For ScAg (CsCl type), we want the pressure at which its density equals 7.03 g/cm³ within 0.03 g/cm³. Runs with PBEsol in the unnamed plane-wave code settle this. Only the settings 0, 2.5, 5, 7.5 and 10 GPa were available for the calculations.

We start at 0 GPa, which gives 6.56 g/cm³. The value so far is too low. Since pressure raises the density, the next setting should lie on the side that corrects this, so we try 2.5 GPa, which gives 6.73 g/cm³. From the last two runs, a linear estimate gives about 6.9 GPa. We take the nearest available setting, 7.5 GPa, and obtain 7.03 g/cm³. That is close enough to the target of 7.03 g/cm³, and the search stops after three runs.